## Finding the share of Se replaced by S at which WMoSe4 (single layer) reaches a target band gap

The aim here is to find the share of Se replaced by S at which the band gap of WMoSe4 (single layer) equals 2.087 eV to within 0.008 eV. The calculations use HSE06@PBE as implemented in GPAW. Before these calculations, all structures were relaxed with PBE. Calculations are available only at 0, 25, 50, 75 and 100 %.

Beginning at 75 %, the calculation returns 2.234 eV.

A value above the target after one run leaves the direction open, so the next run is placed at 25 %. The result is 2.091 eV. This meets the target 2.087 eV within the tolerance, and no further run is needed.